Search among 10 crystals of space group P3m1 for a Fermi velocity of 2.5 ×10⁵ m/s, within 0.1 ×10⁵ m/s. Each candidate is calculated separately with PBE, using CP2K. Before these calculations, the structures were relaxed with PBEsol.

The following table lists the mean atomic mass of the candidates, which is known beforehand.

| candidate | mean atomic mass (u) |
|---|---|
| ZnCoSO | 43 |
| CoCuAg | 77 |
| TaNbC | 95 |
| TiVCN | 31 |
| FeCoPt | 103 |
| TiNbCN | 42 |
| NiCuRu | 74 |
| TiRuCN | 44 |
| GaAgO2 | 52 |
| PdPtSnSb | 135 |

Within crystals of space group P3m1, earlier results show that candidates with a higher mean atomic mass mostly have a higher Fermi velocity. The next candidate is chosen accordingly. TaNbC is calculated first and gives 3.5 ×10⁵ m/s. Too high, so a lower mean atomic mass is chosen: CoCuAg, at 77 u. Result: 4.1 ×10⁵ m/s. The result for CoCuAg moved away from the target, against the rule of thumb. The mean atomic mass is therefore not all that counts. The search continues. Since the value exceeds the target, we move to a lower mean atomic mass and take TiRuCN, whose mean atomic mass is 44 u. The result is 3.0 ×10⁵ m/s. To lower the result, TiVCN is taken next, with a lower mean atomic mass of 31 u. It gives 2.2 ×10⁵ m/s. From the last two results, a straight line places the target near a mean atomic mass of 36 u. Nearest among those left: TiNbCN (42 u). Result: 2.5 ×10⁵ m/s. The tolerance is met, and the search ends with this crystal.